The aim of this experiment is to find the biaxial strain in its plane at which ZrHfS4 (single layer) has an electron affinity of 5.01 eV, with a tolerance of 0.01 eV. The runs use LAK in VASP. The structures used here had been relaxed beforehand with a different method, PBEsol. We can perform runs at 0, +0.75, +1.5 and +3 %, but at no other settings.

Run 1 is made at 0 %. It gives 5.14 eV. The value obtained at the extreme setting used first is too high. This leaves only the settings on one side to be examined, beginning with +1.5 %, for which the calculation gives 5.07 eV. The last two runs, joined by a straight line, point to roughly +2.79 %. The closest setting that can be used is +3 %, and it yields 5.01 eV. That is within the tolerance, and no further run is needed.